Screening crystals of space group Pmm2 that contain nitrogen for a specified density

Target: a density of 15.79 g/cm³ ± 0.50 g/cm³. Candidates: 14 crystals of space group Pmm2 that contain nitrogen. Method: PBEsol, VASP, one candidate per run.

For each candidate the mean atomic mass is known in advance. The table gives these values.

```
candidate     mean atomic mass (u)
Al4As3N                       43.3
BC2N                          12.2
BSi2N                         20.2
AlGa2InAs2N2                  57.4
HfTaW2N4                      97.9
AlB3Sb2N2                     41.4
Sc3AlIn2N6                    39.6
AlBSbN                        43.4
GaC2N                         26.9
AlC2N                         16.3
YSc2InN4                      43.7
InBSbN                        65.3
TaWN2                         98.2
HfCrN2                        64.6
```

For crystals of space group Pmm2 that contain nitrogen, previous results show that the density is mostly higher where the mean atomic mass is higher. The next candidate is chosen with this in mind.

AlGa2InAs2N2 is calculated first, giving a density of 5.51 g/cm³.

Since the value lies below the target, TaWN2 is chosen for its higher mean atomic mass of 98.2 u. Its result is 15.73 g/cm³.

The crystal sought has thus been found, and the search is complete.